## Searching crystals of space group I4_1/amd for a chosen density

Among 14 crystals of space group I4_1/amd, we look for a density of 17.8 g/cm³ with a tolerance of 0.6 g/cm³. The density of each candidate is calculated with PBEsol in the unnamed plane-wave code, one at a time.

The mean atomic mass is known for all candidates and is given below.

| candidate | mean atomic mass (u) |
|---|---|
| Al | 26.98 |
| CaSi2 | 32.08 |
| Cs | 132.91 |
| Os | 190.23 |
| Cd | 112.41 |
| W | 183.84 |
| S | 32.06 |
| Au | 196.97 |
| Co | 58.93 |
| Mg | 24.30 |
| Zn | 65.38 |
| Tl | 204.38 |
| HfSiO4 | 45.10 |
| Ge | 72.63 |

The choice is guided by earlier results for crystals of space group I4_1/amd. In these, the crystals with a higher mean atomic mass mostly also have a higher density.

We start with Al, which gives 2.4 g/cm³. This is too low, so the next candidate should have a higher mean atomic mass. We take Au, whose mean atomic mass is 196.97 u. It gives 17.6 g/cm³. This matches the target of 17.8 g/cm³ within the tolerance, so this crystal is the one we are looking for.